The strain along [001] under uniaxial stress at which the volume per atom of Al2SbAs (P-4m2) reaches 25.383 Å³ within 0.020 Å³ is sought. It is determined by LDA calculations with GPAW. The settings available for runs are limited to -2.4, -1.2, 0, +1.2 and +2.4 %.

Starting at -1.2 %, the result is 25.175 Å³. It is known that stretching a crystal usually gives it more volume. With the current value too low, +1.2 % was therefore chosen next, and 25.375 Å³ was obtained. Since the target is reached within the tolerance, the search is complete.